The defect formation energy of point defects in crystals that contain iron and the choice of one crystal to match a target

Out of 15 point defects in crystals that contain iron, the aim was to find one with a defect formation energy of 3.6 eV, allowing 0.1 eV. Candidates were calculated one after another with PET-OMat-S in UPET.

Earlier calculations had given the maximum shift of a host atom for every candidate. These values are collected in the following table.

| candidate | crystal structure | defect | max. shift of a host atom (Å) |
|---|---|---|---|
| Fe4CoNi2Pd | Amm2 | Fe-on-Pd antisite, cell of 32 atoms | 0.1 |
| ZrNbFe4 | F-43m | Nb-on-Fe antisite, cell of 24 atoms | 0.1 |
| Fe2Co3Cu3 | P4mm | Fe vacancy (next to 4 Co and 8 Cu), cell of 31 atoms | 0.1 |
| FeNi3 | I4/mmm | Ni vacancy (site 2 of 2), cell of 31 atoms | 0.1 |
| FeS2 | Pnnm | Fe vacancy, cell of 23 atoms | 0.1 |
| Fe7Ni | Cmmm | Fe-on-Ni antisite, cell of 32 atoms | 0.0 |
| FeCoNi | P3m1 | Fe vacancy, +1.5% biaxial strain in the (0001) plane, cell of 26 atoms | 0.0 |
| LaFe4Sb12 | Im-3 | Fe-on-Sb antisite, cell of 34 atoms | 0.2 |
| LaFeSi | P4/nmm | La-on-Fe antisite, cell of 24 atoms | 0.5 |
| FeCo | P4/mmm | Fe-on-Co antisite, −3.6% biaxial strain in the (001) plane, cell of 32 atoms | 0.0 |
| Fe3Ni | Cu3Au type | Fe-on-Ni antisite, cell of 32 atoms | 0.0 |
| Fe2Co3Pt3 | P-4m2 | Fe-on-Co antisite (next to 4 Co, 4 Fe and 4 Pt), cell of 32 atoms | 0.0 |
| FeRuS4 | P2/m | Fe vacancy, +1.5% biaxial strain in the (010) plane, cell of 23 atoms | 0.1 |
| BaAl9Fe2 | P6/mmm | Al vacancy (10-fold site), cell of 23 atoms | 0.1 |
| Fe6Ge2B | P-62m | Fe-on-Ge antisite, cell of 27 atoms | 0.2 |

For point defects in crystals that contain iron, earlier results indicated that a larger maximum shift of a host atom mostly went with a higher defect formation energy. We used this to choose among the candidates.

The first candidate was the Fe vacancy in Fe2Co3Cu3, whose defect formation energy came out as 1.3 eV.

The value lay below the target, so the search moved to a larger maximum shift of a host atom. For the La-on-Fe antisite in LaFeSi, with 0.5 Å, the calculation gave 3.6 eV.

This crystal met the target within the tolerance, and the search ended after two runs.